### Selecting from crystals that contain strontium by density

The question was which of 9 crystals that contain strontium came to a density of 2.006 g/cm³, within 0.090 g/cm³. Candidates were calculated one after the other with PBE+D3(BJ) in CP2K 2026.2.

Listed below is the mean atomic mass of each candidate, known in advance.

\begin{tabular}{lrr}
\hline
candidate & structure & mean atomic mass (u) \\
\hline
BaSrF4 & P4/mmm & 50.16 \\
Sr2NF & R-3m & 52.06 \\
BaSrPb6 & Fm-3m & 183.52 \\
SrSe & rock salt & 83.30 \\
SrInSn & Pnma & 107.05 \\
Sr3BiP & Pm-3m & 100.56 \\
SrCaF4 & P4/mmm & 33.95 \\
SrAl2B2S7 & R32 & 32.30 \\
SrSeS & Cc & 66.22 \\
\hline
\end{tabular}

Previous results for crystals that contain strontium had shown that the density was mostly higher where the mean atomic mass was higher. This was used to pick candidates.

Run 1 was on SrCaF4. The density came to 3.695 g/cm³. To bring the value down toward the target, a lower mean atomic mass was tried: SrAl2B2S7, at 32.30 u, which gave 2.028 g/cm³. Its result lay within the tolerance, so this was the crystal looked for. The search ended after two runs.